Finding a crystal with a given shear modulus among crystals of space group Cm

We look for a crystal with a shear modulus of 26 GPa, within 2 GPa, among 10 crystals of space group Cm. Each candidate is calculated separately with PET-OMAD-S, using UPET 0.3.1. The mean nearest-neighbour distance of each candidate is already known from earlier calculations and is listed in the table below.

```
candidate,mean nearest-neighbour distance (Å)
TaNb3Sb2As2,2.6409
ZrHfTi2MoN5,2.1208
Ge7Pb3C2,2.2957
AlGa3Bi3P,2.5479
Si9C,2.1744
GeSn2Te3Se,2.8179
Al2GaPN2,1.9842
Mg5TeSeS3,2.5692
Al3GaInSb5,2.6709
Al4SbAs3,2.4799
```

Earlier results for crystals of space group Cm show that those with a larger mean nearest-neighbour distance mostly have a lower shear modulus. This trend guides the choice of the next candidate.

The search starts with Mg5TeSeS3. Its calculated shear modulus is 43 GPa.

As the result exceeds the target, we turn to a crystal with a larger mean nearest-neighbour distance, namely Al3GaInSb5 (2.6709 Å), which yields 26 GPa.

The result falls within the tolerance, so this crystal is the one sought, found after two runs.